For KAg2PS4 (I-42m), the biaxial strain in the (100) plane is sought at which the density equals 3.86 g/cm³ within a tolerance of 0.01 g/cm³. The density is calculated with PBEsol using VASP. Calculations are available only at 0, +1, +2 and +3 %.

Starting at 0 %, the calculation gives 3.93 g/cm³.

The value obtained so far is too high. Since stretching a crystal usually lowers its density, the next setting is +2 %, which gives 3.86 g/cm³.

The result meets the target of 3.86 g/cm³ within the tolerance, so the search stops after two runs.